## Locating the biaxial strain in the (001) plane that yields a desired in-plane stress for Ga2CuAgSe4 (I-4)

Using VASP with PBEsol, we search for the biaxial strain in the (001) plane that brings the in-plane stress of Ga2CuAgSe4 (I-4) to -1.43 GPa within 0.10 GPa. Only the settings -2, -1, +1 and +2 % are admissible for the calculations.

The first run, at +2 %, gives 1.28 GPa. +1 % is chosen next because the value is too high and more stretching needs more tensile stress. This run gives 0.65 GPa. From a straight line through the last two runs, the target lies near -2.3 %. Running at the nearest setting, -2 %, yields -1.50 GPa. The search is complete after three runs, since this value matches the target within the tolerance.